## Matching the volume per atom of Sr2ZrTiO6 (I4/m) to a target value through the pressure

At which pressure does the volume per atom of Sr2ZrTiO6 (I4/m) come to 13.256 Å³, within 0.030 Å³? This is determined with CHGNet 0.3.0 in the chgnet package. Calculations are available for 0, 1.5, 3 and 6 GPa only.

The first calculation, at 0 GPa, results in 13.305 Å³. The result is too high, and pressure lowers the volume per atom. The next setting is therefore 3 GPa, for which 13.043 Å³ is obtained. Since the target is bracketed by the runs at 0 GPa and 3 GPa, the next run is made at 1.5 GPa, between the two. It yields 13.168 Å³. The target of 13.256 Å³ falls between the results for 0 GPa and 1.5 GPa, which are adjacent settings, yet neither result is within the tolerance. 0 GPa comes closest, at 13.305 Å³. A straight line between the two results gives about 0.5 GPa.